### Searching crystals that contain silicon for a wanted maximum atomic spin moment

Among 10 crystals that contain silicon, we want one whose maximum atomic spin moment is 3.171 μB, within 0.100 μB. The maximum atomic spin moment comes from LDA calculations in Quantum ESPRESSO, one crystal at a time. Here is the density of states near the Fermi level for each candidate, taken from earlier calculations.

| candidate | structure | DOS within 0.2 eV of the Fermi level (states/eV per atom) |
|---|---|---|
| FeSi | P6/mmm | 0.8 |
| MnFe2Si | Heusler | 1.0 |
| VCo2Si | Heusler | 1.2 |
| Ir2SiGe | Heusler | 1.1 |
| HfCoSi | half-Heusler | 1.7 |
| CoNiSi | half-Heusler | 1.5 |
| Co2RuSi | Heusler | 1.5 |
| MnSiSb2 | P3m1 | 0.6 |
| NiMoSi | half-Heusler | 1.4 |
| MnCo2Si | Heusler | 0.3 |

We use a trend from earlier results. In crystals that contain silicon, a higher density of states near the Fermi level usually comes with a smaller maximum atomic spin moment.

The search begins with CoNiSi, which gives 0.812 μB.

The result is too low, so we go to a lower density of states near the Fermi level. The next candidate is MnSiSb2 (density of states near the Fermi level 0.6 states/eV per atom). We get 3.133 μB.

This value is close enough to 3.171 μB. We have found our crystal.